The task in this entry is to find, among 11 crystals of space group Cmm2, one whose minimum direct gap is 0.5 eV within 0.1 eV. Each candidate is calculated separately with r2SCAN in the unnamed code.

The mean atomic mass of each candidate is already known and is listed below.

| candidate | mean atomic mass (u) |
|---|---|
| SiGeSn2O8 | 38.84 |
| Zn2Cd3Hg3Se8 | 106.35 |
| Ta2MoO8 | 53.26 |
| Ba3HfTi2O9 | 55.35 |
| Mg2TaSb3O12 | 43.71 |
| SiGePb2O8 | 53.59 |
| Ba3ZrTi2O9 | 49.53 |
| Zr2TiSiO8 | 32.20 |
| Mg2BiSb3O12 | 45.27 |
| Si5GeSn2 | 56.31 |
| SrZrAg2S4 | 65.35 |

For crystals of space group Cmm2, earlier results show that a smaller minimum direct gap mostly comes with a higher mean atomic mass. This guides my choice among the candidates. Mg2TaSb3O12 comes first and gives 2.7 eV. Since the result lies above the target, I choose a candidate with a higher mean atomic mass. It is SrZrAg2S4 (65.35 u), and the result is 1.1 eV. That is too high, so I turn to a crystal with a higher mean atomic mass: Zn2Cd3Hg3Se8, whose mean atomic mass is 106.35 u. It gives 0.5 eV. The search is complete after three runs, since this is the crystal sought.